The question is at which biaxial strain in the (010) plane the strain normal to the plane of AlGaSbP (Pmm2) reaches -0.628 %, within 0.100 %. It is answered by LDA calculations in GPAW. Only the settings -2, -1, +1 and +2 % can be used for the runs.

A starting run at -2 % yields 1.334 %. Because a crystal that is stretched in a plane usually gets thinner across it, a value that is too high indicates on which side the next setting should lie. The setting -1 % was taken and yielded 0.637 %. The linear estimate from the last two runs is about +0.8 %. At +1 %, the closest setting available, -0.576 % is obtained. This result is accepted, as it falls within the tolerance of the target. The search required three runs.